In this exercise, we look for the thickness of a film with (111) faces at which Mg2Si (antifluorite) has an ionisation energy of 3.45 eV, to within 0.01 eV. The calculations use PBEsol in VASP. The settings you can choose from are 7.3, 11, 14.6 and 18.3 Å, and nothing in between can be run.

At 14.6 Å, the first calculation gives 3.33 eV. This value is below the target. With only one point, the direction is not yet clear, so we try 7.3 Å next and get 3.45 eV. That meets the target of 3.45 eV within the tolerance, and the search ends.